To find the pressure at which the volume per atom of Ta2O5 (C2/c) is 11.446 Å³, within 0.040 Å³, I ran a series of calculations with r2SCAN in the unnamed code. Bear in mind that the calculations can be set up at 0, 3, 6 and 9 GPa and at no other settings.

The first run, at 0 GPa, gave 11.976 Å³. The value so far was too high, and since pressure lowers the volume per atom, the next setting had to lie on the side that corrects this. I chose 3 GPa, which gave 11.709 Å³. A linear estimate from the last two runs gives roughly 6.0 GPa, and since 6 GPa is the nearest available setting, I ran that and obtained 11.469 Å³. Since this lies within the tolerance, the search was complete after three runs.